Choosing the share of S replaced by Se at which CdS (zinc blende) attains a required band gap

We want the share of S replaced by Se at which CdS (zinc blende) has a band gap of 0.482 eV, within 0.030 eV. To find it, runs are made with PBEsol in VASP 6.6.1. A run may be requested at 0, 25, 50, 75 and 100 %, but not at any other setting.

The search starts at 75 %. The result there is 0.578 eV.

Too high, then. Since one run alone does not indicate the direction, we make a second at 25 % and obtain 0.840 eV.

The last two points, joined by a straight line, reach the target at about 93 %. The closest available setting, 100 %, gives 0.474 eV.

The value lies inside the tolerance, so the search finishes with three runs.